Volume per atom of Nb3Sb (Pm-3n) as a function of pressure

The aim is to find the pressure for which Nb3Sb (Pm-3n) has a volume per atom of 17.84 Å³, to within 0.06 Å³. Calculations with WC, carried out in GPAW 26.7.0, serve this purpose. Results can be obtained at 0, 3, 6 and 9 GPa, and at no other settings.

At 0 GPa, the first run produces a value of 17.97 Å³. The result so far is too high. The relation that pressure lowers the volume per atom determines the side on which the search continues, and the calculation at 3 GPa yields 17.69 Å³. No available setting reproduces the target of 17.84 Å³ within the tolerance. It lies between the results for the neighbouring settings 0 GPa and 3 GPa, of which 0 GPa comes closer, giving 17.97 Å³. A straight line through the two results reaches the target at approximately 1.4 GPa.